The aim is to find the biaxial strain in the (0001) plane at which the Fermi velocity of TaNbC (P3m1) equals 3.379 ×10⁵ m/s, within a tolerance of 0.003 ×10⁵ m/s. The calculations use LDA in SIESTA 5.4.2. The set of settings at which calculations were possible is limited to -1.5, -0.75, 0, +0.75 and +1.5 %.

Calculated at +1.5 %, the value is 3.396 ×10⁵ m/s. A value that is too high at an extreme setting leaves only one direction open. Accordingly, 0 % was examined next, and it gave 3.380 ×10⁵ m/s. The result is therefore within the tolerance, and the search concludes.